## A target maximum zone-centre phonon frequency without LO shift among crystals that contain gallium

This section searches 11 crystals that contain gallium for a maximum zone-centre phonon frequency without LO shift of 350 cm⁻¹ within 20 cm⁻¹. Each candidate is calculated in turn with MACE-MPA-0 in MACE 0.3.16.

For each candidate, the mean nearest-neighbour distance is already known from earlier calculations:

| candidate | structure | mean nearest-neighbour distance (Å) |
|---|---|---|
| Al2GaBSb4 | Pmm2 | 2.5583 |
| ZnGaAuO4 | R3m | 2.0276 |
| Sr3Ga2O6 | I4/mmm | 2.0972 |
| YGa2 | P6/mmm | 2.6913 |
| Al2Ga4P3N3 | Cm | 2.0792 |
| GaIn2Sb3 | Cm | 2.7628 |
| Y2GaTlO6 | R3 | 2.1060 |
| Ga2S3 | R-3c | 2.4144 |
| Ti2GaCuS6 | R3 | 2.3534 |
| YAlGaN3 | Cm | 1.9789 |
| AlGaB2N4 | Cm | 1.6735 |

The choice follows a trend from earlier results for crystals that contain gallium: where the mean nearest-neighbour distance is larger, the maximum zone-centre phonon frequency without LO shift is mostly lower.

The first candidate is Al2Ga4P3N3, and its maximum zone-centre phonon frequency without LO shift comes out as 583 cm⁻¹. Since the result is too high, the next candidate has a larger mean nearest-neighbour distance. We choose Ga2S3 (2.4144 Å) and obtain 325 cm⁻¹. The last two results, joined by a straight line, point to a mean nearest-neighbour distance of about 2.3819 Å. Among the candidates left, Ti2GaCuS6 with 2.3534 Å is nearest, and its result is 341 cm⁻¹. With this value within the tolerance, the search has found its crystal after three runs.